### Screening films that contain iodine for a target minimum direct gap

Which of the 16 films that contain iodine reaches a minimum direct gap of 1.0 eV, within 0.1 eV? We answer this by calculating candidates one at a time with PBE in Quantum ESPRESSO 7.5.

Earlier calculations already give the mean nearest-neighbour distance for every candidate. These values are collected here.

\begin{tabular}{lrrr}
\hline
candidate & crystal structure & film & mean nearest-neighbour distance (Å) \\
\hline
LaI3(10-11) & P6\_3/m & 8.0 Å & 3.133 \\
Y3C2I(11-20) & P-3m1 & 7.5 Å & 2.458 \\
Cu2ICl(010) & Pmc2\_1 & 14.0 Å & 2.399 \\
CsTlICl(110) & P4mm & 10.5 Å & 3.213 \\
K4I2O(100) & I4/mmm & 5.4 Å & 2.843 \\
Ca2PI(11-20) & R-3m & 12.9 Å & 2.909 \\
CuAuI2(11-20) & P3m1 & 6.7 Å & 2.607 \\
CsI3(001) & Pnma & 10.5 Å & 3.189 \\
CsTlI2(10-10) & P-3m1 & 13.5 Å & 3.551 \\
CsPbI3(010) & Pnma & 9.8 Å & 3.235 \\
Cs2PtI3Cl3(11-20) & R3m & 12.1 Å & 2.760 \\
LiI(110) & rock salt & 6.4 Å & 2.910 \\
Cs2SnI6(111) & Fm-3m & 20.9 Å & 3.189 \\
CsInI2(10-10) & P-3m1 & 4.5 Å & 3.505 \\
Ag2IBr(100) & P4/nmm & 4.3 Å & 2.716 \\
Cs6IClO2(11-20) & P-6m2 & 16.2 Å & 3.007 \\
\hline
\end{tabular}

Within films that contain iodine, earlier results link a larger mean nearest-neighbour distance to a larger minimum direct gap in most cases. This relation shapes the choice of candidates.

Our first calculation was for CsI3(001). Its minimum direct gap is 1.9 eV. The target lies lower, so we went to a crystal with a smaller mean nearest-neighbour distance: K4I2O(100), at 2.843 Å, which gives 1.4 eV. The last two results define a straight line that reaches the target at a mean nearest-neighbour distance of about 2.566 Å. Among those left, CuAuI2(11-20) is closest (2.607 Å), and its result is 1.7 eV. This is a step away from the target. CuAuI2(11-20) does not follow the rule of thumb, so the mean nearest-neighbour distance cannot be the whole story. Since the value is too high, we picked Cu2ICl(010), which has a smaller mean nearest-neighbour distance of 2.399 Å. The result is 1.0 eV. With this value inside the tolerance, the search is complete and this crystal is the answer.